**Which crystal fits? A target minimum direct gap among crystals that contain sulfur**

We search 14 crystals that contain sulfur for a minimum direct gap of 6.3 eV, within 0.1 eV. Each candidate needs its own calculation. These use r2SCAN in Quantum ESPRESSO. The atomic positions and cells had already been relaxed with PBEsol. For all candidates, the mean atomic mass is known in advance. It is listed below.

| candidate | mean atomic mass (u) |
|---|---|
| ZnCdHgS3 (P3m1) | 79.09 |
| BaS (rock salt) | 84.70 |
| KNbS3 (Amm2) | 45.64 |
| Zr2HfTiS8 (P-42m) | 55.44 |
| Na3AgS2 (Ibam) | 40.16 |
| LiAlS2 (P3m1) | 24.51 |
| MgHg3S4 (Pm) | 94.29 |
| Na3PS4 (I-43m) | 28.52 |
| MgS (P6_3mc) | 28.18 |
| Zn5CdS6 (P3m1) | 52.64 |
| MgBeHgS3 (P3m1) | 55.01 |
| CdZnS2 (R3m) | 60.48 |
| BeS (zinc blende) | 20.54 |
| Hf2SN2 (Immm) | 83.41 |

Earlier results for crystals that contain sulfur show a trend. Those with a higher mean atomic mass mostly have a smaller minimum direct gap. We use this to choose the next candidate. We start with ZnCdHgS3. The result is 0.8 eV. This is too low. So we pick a crystal with a lower mean atomic mass: BeS, with 20.54 u. It gives 6.3 eV. The tolerance is met. We have found the crystal we were looking for.